To find the biaxial strain in the (001) plane at which W2MoSi6 (C222) has a mean nearest-neighbour distance of 2.5750 Å (within 0.0006 Å), I ran a series of rev-vdW-DF2 calculations in VASP. Runs are possible at -1, -0.5, 0, +0.5 and +1 % and at no other settings.

At 0 %, the calculation gives 2.5690 Å.

Because the result is too low and the trend is not yet known, I ran a second calculation at -1 %. The result was 2.5749 Å.

With the result inside the tolerance, the search stops at this point.